Tuning the volume per atom of LiNb2AlO6 (Pmm2) by pressure

At which pressure does the volume per atom of LiNb2AlO6 (Pmm2) come to 11.457 Å³, within 0.040 Å³? We answer this with calculations using r2SCAN in VASP. Only the settings 0, 2, 4, 6 and 8 GPa were available for the calculations.

At 0 GPa, the first calculation gives 11.532 Å³. The value so far is too high. Since pressure lowers the volume per atom, the next setting should lie on the side that corrects this, so we try 4 GPa, which gives 11.145 Å³. The runs at 0 GPa and 4 GPa lie on either side of the target, so we go to 2 GPa between them, which gives 11.327 Å³. Neither 0 GPa nor 2 GPa brings the result within the tolerance, although the target of 11.457 Å³ lies between the two, and no setting sits between them. The best we can do is 0 GPa, which gives 11.532 Å³. Drawing a straight line between the two results, the target would be reached at about 0.7 GPa.